The search covers 14 crystals of space group Cm that contain nitrogen, looking for one with a shear modulus of 125.37 GPa, within 7.00 GPa. Each candidate is calculated separately with PBEsol in the unnamed code. The table shows the volume per atom for every candidate, taken from earlier calculations.

```
candidate,volume per atom (Å³)
Y2ScAlN4,12.312
YSc2AlN4,11.374
Sc2AlIn3N6,14.103
TiW2CN2,9.889
NaLi2Sc3N3Cl3,14.667
ScAl3Ga2N6,11.352
B2PN,8.527
Sc3AlBN5,10.326
Y2ScBN4,15.448
Na2LiSc3N3Cl3,15.342
AlGa3PN3,13.090
Zr3HfTi2N6,10.950
ScAl2In3N6,13.453
SiGe3Sn2N8,10.760
```

Among crystals of space group Cm that contain nitrogen, a larger volume per atom has mostly gone with a lower shear modulus in earlier results, and the search uses this to pick candidates.

Calculated first, Sc2AlIn3N6 yields a shear modulus of 53.10 GPa. Since the result is too low, the search turns to Y2ScAlN4, whose volume per atom is smaller at 12.312 Å³. Its result is 102.19 GPa. If the last two results are joined by a straight line, the target falls at a volume per atom of roughly 11.466 Å³. Of the remaining crystals, YSc2AlN4 (11.374 Å³) is nearest, and it yields 122.20 GPa. This crystal meets the target, and the search stops here.